**Searching crystals that contain chlorine for a wanted band gap**

I want to find which of 11 crystals that contain chlorine has a band gap of 5.48 eV, within 0.20 eV. I calculate the band gap one candidate at a time with r2SCAN in the unnamed code. The shortest interatomic distance of each candidate is known from earlier calculations:

| candidate | structure | shortest distance (Å) |
|---|---|---|
| NaCl | zinc blende | 2.675 |
| CuCl | zinc blende | 2.320 |
| RbCl | rock salt | 3.307 |
| AuCl | CsCl type | 2.943 |
| AgCl | CsCl type | 2.940 |
| KCl | rock salt | 3.146 |
| NaCl | rock salt | 2.804 |
| MnCl3 | ReO3 type | 2.369 |
| CsCl | CsCl type | 3.586 |
| Cs2NaScCl6 | Fm-3m | 2.494 |
| NaZnCl3 | cubic perovskite | 2.429 |

In earlier results for crystals that contain chlorine, the shortest interatomic distance and the band gap mostly rise together, with a larger shortest interatomic distance usually meaning a larger band gap. This guides my choice.

The first run, on NaZnCl3, gives 2.34 eV.

Too low, so I move to a larger shortest interatomic distance and pick AuCl (2.943 Å). The result is 0.00 eV.

With AuCl the value went the wrong way, contrary to the rule of thumb. The shortest interatomic distance alone does not decide it, and I go on. To bring the value up I go to a larger shortest interatomic distance: CsCl at 3.586 Å gives 5.91 eV.

The result is too high. Next is RbCl, whose shortest interatomic distance is smaller at 3.307 Å, and it gives 5.55 eV.

This crystal meets the target within the tolerance, and I stopped after four runs.